A target maximum zone-centre phonon frequency without LO shift among crystals that contain cadmium

The question here is which of 12 crystals that contain cadmium has a maximum zone-centre phonon frequency without LO shift of 215.74 cm⁻¹, within 10.00 cm⁻¹. The maximum zone-centre phonon frequency without LO shift is calculated for one candidate at a time with PET-OMat-S in UPET 0.3.1. For all candidates the mean atomic mass is known in advance, as the following table shows.

| candidate | mean atomic mass (u) |
|---|---|
| ZnCd2HgSe4 (Cm) | 100.8 |
| CdCuAgSnSe4 (I-4) | 89.8 |
| CdSnPbS3 (P3m1) | 89.1 |
| MnCdSb2 (P4/nmm) | 102.7 |
| MgBeCd2S4 (P3m1) | 48.3 |
| CdCo2Ge (Heusler) | 75.7 |
| CdP2 (Pna2_1) | 58.1 |
| Cd4Te3S (Pm-3m) | 108.1 |
| Zn4CdFeAu2 (R-3m) | 103.0 |
| LiCd (Fd-3m) | 59.7 |
| Mg3Zn3Cd2Te8 (Cmm2) | 94.7 |
| EuCdTeS (R3m) | 106.0 |

In earlier results for crystals that contain cadmium, crystals whose mean atomic mass is higher mostly have a maximum zone-centre phonon frequency without LO shift that is lower, which serves as a guide for the selection.

Beginning with Cd4Te3S, the workflow obtains a maximum zone-centre phonon frequency without LO shift of 128.52 cm⁻¹.

The result falls short of the target, so the search moves to CdCuAgSnSe4, whose mean atomic mass of 89.8 u is lower. It gives 208.93 cm⁻¹.

The calculation for CdCuAgSnSe4 gives 208.93 cm⁻¹, which meets the target. In total, two runs were needed.